A search among crystals of two elements for a given minimum direct gap

The target is a minimum direct gap of 1.84 eV, within 0.10 eV. There are 9 crystals of two elements to choose from. Each is calculated in turn with optB86b-vdW in VASP. For each candidate, earlier calculations provide the formation energy. These values are given in the table.

```
candidate    structure  formation energy (eV/atom)
SiC           wurtzite                     −0.2824
SiGe          wurtzite                      0.0520
SiGe              Imm2                      0.0246
SiGe3              R3m                      0.0152
BeS          NiAs type                     −0.7486
ZnS           wurtzite                     −0.9058
BeS        zinc blende                     −1.2433
WTe2          P6_3/mmc                     −0.0541
Si5Ge3              Pm                      0.0144
```

For crystals of two elements, earlier results link the formation energy and the minimum direct gap. A higher formation energy mostly means a smaller minimum direct gap. The choice of candidates follows this rule.

First, SiGe3 is calculated. The result is 0.28 eV. The value falls short of the target. SiC, whose formation energy is lower at −0.2824 eV/atom, is calculated next. It gives 3.98 eV. The last two results, on a straight line, put the target near −0.1103 eV/atom in formation energy. The nearest remaining candidate, WTe2 (−0.0541 eV/atom), gives 1.01 eV. The search is complete, and it found nothing. Following the search rule, the wanted crystal should have a formation energy from −0.2824 eV/atom to −0.0541 eV/atom. Not one of the untried candidates lies in this span. Over three runs, the closest value was 1.01 eV, for WTe2.